**Finding the shear strain between [1-100] and [0001] at which Si7GeC8 (P3m1) reaches a target band gap**

For Si7GeC8 (P3m1), we look for the shear strain between [1-100] and [0001] that gives a band gap of 3.232 eV within 0.007 eV. Each run is a calculation with GLLB-SC in GPAW. The crystal structures had been relaxed with PBE before these calculations. The setup permits calculations at 0, +0.75, +1.5 and +2.25 %, and no other values can be chosen.

At 0 %, the calculation yields 3.295 eV. An initial value above the target, obtained at the limit of the range, left settings on only one side to try. Next was +1.5 %: 3.244 eV. The value moved toward the target without reaching it. Continuing in the same direction, +2.25 % gives 3.211 eV. The results for the neighbouring settings +1.5 % and +2.25 % enclose the target of 3.232 eV, but both miss the tolerance. Of the two, +1.5 % is closer, at 3.244 eV. A linear fit between them suggests that the target would be met at about +1.77 %.